Which biaxial strain in the (110) plane sets the strain normal to the plane of MnIr (P4/mmm) to a given value

Calculations with PBE in VASP were used to find the biaxial strain in the (110) plane at which the strain normal to the plane of MnIr (P4/mmm) is 1.7 %, within 0.2 %. There are no runs outside -2.4, -1.2, +1.2 and +2.4 %, so intermediate settings cannot be checked.

The initial calculation at +2.4 % gives -1.7 %. Current result: too low. A crystal that is stretched in a plane usually gets thinner across it, so the correction points one way, and +1.2 % is the next run. It gives -0.9 %. Fitting a line through the last two results puts the target near -2.7 %. I ran the nearest setting, -2.4 %: 1.8 %. That is within the tolerance of the target, so the search stops here after three runs.